Which of 13 crystals that contain sodium has a formation energy of -1.32 eV/atom, to within 0.07 eV/atom? The formation energy is calculated with PBEsol in VASP 6.6.1, one candidate at a time. Earlier calculations have provided the mean nearest-neighbour distance for every candidate. These are collected in the following table.

```
candidate          structure  mean nearest-neighbour distance (Å)
Na2LiTe3                Cmcm                                3.045
Na7LiSe4               P-43m                                2.869
Na6BiP                 P-3m1                                2.969
Na4I3Br                Pm-3m                                3.146
NaCd13                 Fm-3c                                2.925
Na6Mn2AsPC2O14            Pm                                1.723
NaYBi6                P4/mmm                                3.412
Na2PdI6                Fm-3m                                2.922
NaZnCuTe2              P-4m2                                2.717
Na2O            antifluorite                                2.394
NaPbAs                P4/nmm                                2.939
BaNaZrBiO6             F-43m                                2.244
NaMgHCl2                P2/m                                2.353
```

Earlier results for crystals that contain sodium show that those with a larger mean nearest-neighbour distance mostly have a higher formation energy. We use this to guide the choice.

Starting with Na2PdI6, the calculation gives -0.74 eV/atom. Too high, so a smaller mean nearest-neighbour distance is wanted. We take Na2O (2.394 Å), which yields -1.24 eV/atom. Drawing a straight line through the two most recent results, we expect the target near a mean nearest-neighbour distance of 2.310 Å. The closest remaining candidate is NaMgHCl2, at 2.353 Å, which yields -1.30 eV/atom. This crystal is therefore the one we wanted, found after three runs.